Finding a crystal with the wanted maximum zone-centre phonon frequency without LO shift among crystals of space group P-6m2 that contain aluminium

I looked for a crystal among 9 crystals of space group P-6m2 that contain aluminium with a maximum zone-centre phonon frequency without LO shift of 337.8 cm⁻¹, give or take 10.0 cm⁻¹. Each candidate was calculated in turn with MACE-MPA-0 in MACE.

The bulk modulus of each candidate is already known from earlier calculations, and I list it in the table below.

| candidate | bulk modulus (GPa) |
|---|---|
| Sc5Al3N8 | 170 |
| ScAl2Sb3 | 53 |
| Al3Ni2Cu3 | 130 |
| LiAl7 | 67 |
| TiTa8AlC6 | 266 |
| TaAlCo6 | 197 |
| Hf4AlCdC2 | 125 |
| Ta6AlSiC4 | 264 |
| ScAlIn2O6 | 159 |

Among crystals of space group P-6m2 that contain aluminium, a higher bulk modulus has mostly gone with a higher maximum zone-centre phonon frequency without LO shift in earlier results, so I let that guide which candidate to try.

1. I started with Ta6AlSiC4, which gives 578.5 cm⁻¹.
2. That is too high, so next is a crystal with a lower bulk modulus: ScAlIn2O6, with 159 GPa. It gives 709.0 cm⁻¹.
3. For ScAlIn2O6 the value went the wrong way despite its bulk modulus. The rule of thumb does not hold every time, and I carried on. Since the result is above the target, I picked ScAl2Sb3, with a lower bulk modulus of 53 GPa. Its result is 238.5 cm⁻¹.
4. By a straight line through the two latest results, the target lies near a bulk modulus of 75 GPa. So next is LiAl7, at 67 GPa: 337.1 cm⁻¹.

This is the crystal I was looking for, so the search ends here.